On the volume per atom at which KCl (CsCl type) attains a set pressure

Sought: the volume per atom at which the pressure of KCl (CsCl type) reaches -0.1 GPa, within 0.1 GPa. This is answered by calculations with HSE06 in the unnamed plane-wave code. Runs are restricted to the settings 26.809, 27.728, 28.258, 28.294, 28.86, 29.426 and 29.991 Å³.

The search begins at 28.258 Å³, which gives -0.4 GPa. So far the result is too low. It is known that a smaller volume means a higher pressure. The next setting was therefore 26.809 Å³, which gave 0.7 GPa. A linear estimate from the last two runs puts the target near 27.863 Å³. The closest setting available is 27.728 Å³, which gives -0.1 GPa. The target is reached within the tolerance, and the search is stopped.

A summary of every run is given below, in the order of execution.

```
volume per atom (Å³),pressure (GPa)
28.258,-0.4
26.809,0.7
27.728,-0.1
```